This section looks for the pressure at which the lattice parameter c of LaInSb (I4_1md) comes to 19.71 Å (to within 0.02 Å). The calculations use r2SCAN in the unnamed code. A run may be requested at 0, 0.5, 1, 1.5 and 2 GPa, but not at any other setting.

The first run, at 0 GPa, gives 19.80 Å.

As things stand the result is too high. We know that pressure usually shortens the lattice parameters, and this points towards 0.5 GPa. That setting gives 19.71 Å. The value lies inside the tolerance, so the search finishes with two runs.